We search 10 films with (010) faces for one with an ionisation energy of 4.51 eV (to within 0.20 eV), calculating candidates one by one with BLYP in SIESTA. We used structures previously relaxed at the PBEsol level.

Earlier calculations provide the following band gaps for the candidates.

| candidate | crystal structure | film | band gap (eV) |
|---|---|---|---|
| Ga3SbAs2(010) | Cc | 10.7 Å | 0.83 |
| ScAlN2(010) | C2/m | 7.6 Å | 0.71 |
| YTaO4(010) | P2/c | 16.3 Å | 4.09 |
| TaNO(010) | P2_1/c | 7.5 Å | 0.74 |
| Na2MnCl4(010) | Pbam | 17.6 Å | 1.76 |
| ZrHfO4(010) | Pmmn | 7.1 Å | 3.48 |
| Sc3AlN4(010) | C2/m | 7.7 Å | 0.60 |
| Ta2WMoN4(010) | Cm | 6.1 Å | 0.18 |
| GeSnO4(010) | Cmmm | 13.1 Å | 0.85 |
| ZrTiPb2O6(010) | Amm2 | 4.0 Å | 1.18 |

For films with (010) faces, earlier results suggest that the ionisation energy is mostly higher where the band gap is larger, and the search follows this trend.

Sc3AlN4(010) comes first, and its ionisation energy is 2.89 eV.

Since the value falls short, we try Na2MnCl4(010), whose band gap is larger at 1.76 eV. It gives 4.79 eV.

A straight line through the last two results puts the target at a band gap of about 1.59 eV. The closest remaining candidate is ZrTiPb2O6(010) (1.18 eV), which gives 4.51 eV.

The search ends here, since this crystal is the one that matches 4.51 eV.